The Young's modulus of MgPdSb (half-Heusler) as a function of share of Pd replaced by Ag: locating a target value

At which share of Pd replaced by Ag does MgPdSb (half-Heusler) reach a Young's modulus of 63 GPa, within 3 GPa? We determine this by PET-OMAD-S calculations with UPET. The runs can only be carried out at the following settings: 0, 25, 50, 75 and 100 %.

We begin with 50 %, which yields 69 GPa. This is too high, and one point alone does not tell us which way to move. The second run, at 0 %, gives 76 GPa.

Drawing a straight line through the last two results, we expect the target near 93 %. The closest setting we can use is 100 %. It gives 42 GPa. Since the results at 50 % and 100 % bracket the target, the next run is at 75 %, in between. Result: 56 GPa. Since 50 % and 75 % are adjacent settings and their results lie on opposite sides of the target of 63 GPa, the search cannot go further. Neither is close enough. Of the two, 50 % comes nearer, giving 69 GPa. Drawing a straight line between the two results, the target would lie at about 62 %.

The following table summarises the runs in the sequence in which they were performed.

```
share replaced (%)  Young's modulus (GPa)
50                                     69
0                                      76
100                                    42
75                                     56
```